## Following the lattice parameter a of BeAl (WC type) as the pressure changes, up to the target value

Using LDA in Quantum ESPRESSO, we look for the pressure that brings the lattice parameter a of BeAl (WC type) to 2.5694 Å, within 0.0060 Å. What we have to work with is a fixed set of settings, namely 0, 4, 8, 12 and 16 GPa.

Beginning at 0 GPa, the result is 2.6885 Å. The value so far is too high, and since pressure usually shortens the lattice parameters, the next setting to try is 8 GPa, which gives 2.6186 Å. The linear estimate from the last two runs is about 13.6 GPa. We take 12 GPa, as close as we can get, which gives 2.5943 Å. A straight line through the last two runs reaches the target at about 16.1 GPa. The nearest setting we can use is 16 GPa, and it gives 2.5711 Å. That result is within the tolerance, and the search ends.